The question was at which biaxial strain in the (001) plane the volume per atom of TiNbSi4 (Pmma) comes to 14.494 Å³, within 0.030 Å³. I answered it by calculations with PET-OMat-S in UPET. As it stands, we can compute results at -4.5, -3, -1.5 and 0 % and at no other settings.

The calculation at 0 %, the first of the series, gave 14.743 Å³. It is known that stretching a crystal usually gives it more volume. As the value was too high, the next run used −3 %, and the result was 14.269 Å³. Drawing a straight line through the last two results, one arrives at about −1.6 %. The closest setting available is −1.5 %, and it gave 14.492 Å³. As this is within the tolerance, no further runs were needed. The search took three runs in total.